### Tuning the Fermi velocity of AlNi (CsCl type) by shear strain between [001] and [110]

Search for the shear strain between [001] and [110] that brings the Fermi velocity of AlNi (CsCl type) to 7.12 ×10⁵ m/s, within 0.01 ×10⁵ m/s, using WC calculations in FLEUR. These calculations use geometries relaxed earlier with r2SCAN. Calculations are limited to the settings 0, +2.25, +4.5 and +6.75 %.

The first calculation, at 0 %, comes out at 6.99 ×10⁵ m/s. A value below the target at the end of the range leaves only one direction open. The run with +2.25 % comes next and gives 7.01 ×10⁵ m/s.

Not there yet, though the trend is right. The run at +4.5 % gives 7.05 ×10⁵ m/s. The last two runs, joined by a straight line, meet the target at roughly +8.4 %. Using +6.75 %, the nearest available, gives 7.12 ×10⁵ m/s. Inside the tolerance, so search finished. Total: four runs.